Objective: find the strain along [010] under uniaxial stress at which the minimum direct gap of BaZr2PbO6 (Pmm2) reaches 5.050 eV within 0.006 eV. Each run is an HSE06@PBE calculation in GPAW 26.7.0. Prior to these calculations, all structures were relaxed with PBEsol. Runs are available only at the following settings: -0.5, 0, +0.5 and +1 %.

At 0 %, the calculated value is 5.063 eV. This is above the target. One run does not show in which direction to move, so a second run is made at +1 %. It gives 4.999 eV.

A setting between 0 % and +1 % is required, so the next run is at +0.5 %. The value obtained is 5.032 eV. 0 % and +0.5 % are neighbouring settings, and the target of 5.050 eV lies between their results. Neither result is within the tolerance. The closer one is obtained with 0 %: 5.063 eV. Linear interpolation between the two results reaches the target at about +0.21 %.